Selection of films that contain nitrogen by electron affinity

Which of 10 films that contain nitrogen has an electron affinity of 3.007 eV, within 0.080 eV? The electron affinity is calculated for one candidate at a time with PBE+D3 in CP2K. The crystal structures were relaxed beforehand with PBE.

The table lists the band gap of each candidate as obtained in earlier calculations.

```
candidate        crystal structure                     film  band gap (eV)
InN(11-20)                wurtzite                    5.4 Å           0.37
AlGaInN3(11-20)               P3m1                    4.9 Å           0.75
AlN(110)               zinc blende                    6.2 Å           2.56
Ca2NF(11-20)                  R-3m                    3.5 Å           0.83
Ge2SnN4(010)                P2_1/m                    6.4 Å           0.56
Si2CN4(100)                   Aea2                   13.8 Å           3.72
GaInAsN(11-20)                 R3m                    7.4 Å           0.21
Al4InN5(10-10)                   –  14 Å, In at the surface           0.75
Ge3N4(0001)                 P6_3/m                    6.2 Å           0.99
In2PN(11-20)                  P3m1                    3.9 Å           1.55
```

In earlier results for films that contain nitrogen, those with a larger band gap mostly showed a smaller electron affinity. Candidates are chosen with this in mind.

The first calculation, of Ge3N4(0001), yields 5.171 eV. Too high, so the search turns to a larger band gap, choosing AlN(110) (2.56 eV), which gives 3.240 eV. The value is too high. Si2CN4(100) is calculated next, because its band gap of 3.72 eV is larger. The result is 3.050 eV. It is thus the crystal sought, found after three runs.